### Candidate search for a given effective hole mass among crystals of three elements

Which of 14 crystals of three elements has an effective hole mass of 1.061 mₑ, within 0.070 mₑ? The effective hole mass is calculated with PBE+D3(BJ) in VASP 6.6.1 for one candidate at a time. The crystal structures were relaxed beforehand with PBE.

The table below lists the minimum direct gap of every candidate, taken from earlier calculations.

```
candidate  structure  minimum direct gap (eV)
Na3BiSe3       P2_13                      1.9
LiAgF2          R-3m                      3.0
Al3In2As5         C2                      0.8
K5Sr2P3         Fmmm                      0.4
Si4SnC5        I-4m2                      1.2
AlInO3          R-3c                      2.0
Si5SnC6         P31m                      2.5
Si4GeC5           Cm                      2.0
SiCO4         C222_1                      6.3
KCu7O4          C2/m                      0.8
SnSiO4        C222_1                      3.0
AlGaO3          R-3c                      2.8
Al4AsP3          R3m                      2.3
Al2InP3         P3m1                      1.8
```

For crystals of three elements, earlier results indicate that minimum direct gaps and effective hole masses mostly rise together. Candidates are chosen accordingly.

The search begins with SiCO4, which gives 2.012 mₑ.

A candidate with a smaller minimum direct gap should bring the value down. The next one is LiAgF2, whose minimum direct gap is 3.0 eV, and it gives 1.108 mₑ.

This is the crystal that was sought. The search ends.